## Finding the strain along [100] under uniaxial stress at which YSc2N3 (Immm) reaches a target volume per atom

At which strain along [100] under uniaxial stress does the volume per atom of YSc2N3 (Immm) reach 12.262 Å³, within 0.006 Å³? Calculations with PBEsol in Quantum ESPRESSO answer this. Runs can only be done at -0.5, 0, +0.5 and +1 %. Nothing in between is available.

Starting at -0.5 %, the calculation returns 12.184 Å³.

So far the result is too low. It is known that stretching a crystal usually gives it more volume. This points to +0.5 % as the next setting, and it gives 12.258 Å³. This lies within the tolerance, and the search ends.